## Adjusting biaxial strain in the (001) plane to reach a chosen in-plane stress in GaInO3 (C2/m)

The question is at which biaxial strain in the (001) plane the in-plane stress of GaInO3 (C2/m) comes to -4.157 GPa, within 0.800 GPa. The runs use PET-OMat-S+D3(BJ) in UPET 0.3.1. Calculations can be done at -3, -1.5, +1.5 and +3 % and at no other setting.

At +3 %, the first run gives 7.478 GPa. The value so far is too high. Since more stretching needs more tensile stress, the next setting is +1.5 %. It gives 3.874 GPa. The last two runs define a straight line. It meets the target near -1.8 %. The closest setting is -1.5 %, which gives -4.078 GPa. This lies within the tolerance. The search is complete after three runs.